We looked among 12 crystals that contain phosphorus for one whose estimated Vickers hardness came to 3.44 GPa, within 0.20 GPa, calculating one candidate after another with PET-OMAD-S in UPET. The formation energy of the candidates had been calculated before, and the values appear in the table below.

| candidate | structure | formation energy (eV/atom) |
|---|---|---|
| Ga2In2Sb3P | Cmm2 | -0.1032 |
| B4P3N | Cm | -0.3223 |
| Al2Ga4Sb3P3 | P3m1 | -0.1860 |
| Al2In3P5 | I-4m2 | -0.3348 |
| In6Sb3AsP2 | P31m | -0.0938 |
| Al4SbP2N | P-4m2 | -0.4398 |
| Al2In2SbP3 | Cmm2 | -0.2619 |
| Al3AsPN | Imm2 | -0.5736 |
| Al4As3P | R3m | -0.4603 |
| Ga2SbP | P-4m2 | -0.2037 |
| AlIn5P6 | P-4m2 | -0.2561 |
| Al2GaAs2P | P3m1 | -0.4295 |

This rule held for crystals that contain phosphorus in earlier results: those with a higher formation energy mostly had a lower estimated Vickers hardness. It shaped the order of the search.

1. First came Ga2SbP, and its estimated Vickers hardness turned out to be 5.16 GPa.
2. Too high, and the search moved to a higher formation energy, choosing Ga2In2Sb3P (-0.1032 eV/atom), which gave 3.43 GPa.

With that result, the search had found its crystal after two runs.